## Selection of a crystal with a chosen density from crystals of space group R-3

The search concerns 13 crystals of space group R-3. The aim is to find one with a density of 4.520 g/cm³ ± 0.300 g/cm³, calculating the candidates one at a time with r2SCAN in the unnamed code.

Known values of mean atomic mass for the candidates are listed below.

| candidate | mean atomic mass (u) |
|---|---|
| Al2S3 | 30.03 |
| Li2NbSbO6 | 32.45 |
| Ba2SrRuO6 | 55.93 |
| NiMoO3 | 40.53 |
| CuAg3Au2Sn6 | 124.45 |
| HfCdO3 | 67.78 |
| PdSnCl6 | 54.73 |
| La2MnNiO6 | 48.74 |
| Ba2LaSbO6 | 63.13 |
| ZnSnF6 | 37.26 |
| NbGaF6 | 34.58 |
| InCuC2O6 | 29.84 |
| Hf3Au4 | 189.05 |

Among crystals of space group R-3, a higher mean atomic mass has mostly gone with a higher density in earlier results. The choice of candidates follows this. Hf3Au4 is calculated first and gives a density of 16.421 g/cm³. Since the value is too high, the search moves to a lower mean atomic mass. NiMoO3, with 40.53 u, gives 6.619 g/cm³. To bring the value down, a candidate with a lower mean atomic mass is taken: InCuC2O6, at 29.84 u. The result is 4.750 g/cm³. This crystal is the one sought, and the search ends.